**Tuning the in-plane stress of KIn9Co2 (P6/mmm) by biaxial strain in the (10-10) plane**

This brief looks for the biaxial strain in the (10-10) plane at which KIn9Co2 (P6/mmm) has an in-plane stress of −1.8 GPa, to within 0.3 GPa. The calculations use r2SCAN and are run with VASP. For reference, the available settings are -3, -1.5, +1.5 and +3 %, and no others.

Starting at −3 %, the calculation gives −3.7 GPa. The current value is too low. From physics, more stretching needs more tensile stress, so the search steps to +1.5 %. This gives 1.4 GPa. From the last two runs, a linear estimate gives roughly −1.3 %. The next run is at −1.5 %, the nearest available setting, with a result of −1.7 GPa. With this, the target of −1.8 GPa is reached within the tolerance, and no further runs are needed.